Adjusting pressure to reach a specified Fermi velocity in GaRu (CsCl type)

Target: a Fermi velocity of 5.039 ×10⁵ m/s (tolerance 0.007 ×10⁵ m/s) for GaRu (CsCl type), to be reached by adjusting the pressure. Method LDA, code VASP. The choice of setting is restricted to 0, 1.5, 3, 4.5 and 6 GPa.

The first run, at 0 GPa, gives 4.907 ×10⁵ m/s. The value from the first run, taken at a range limit, is under the target. The search continues on the one open side with 3 GPa, which gives 4.975 ×10⁵ m/s. The last two results, joined by a straight line, reach the target at about 5.8 GPa. At 6 GPa, the nearest available setting, the result is 5.040 ×10⁵ m/s. That meets the target of 5.039 ×10⁵ m/s. Search complete.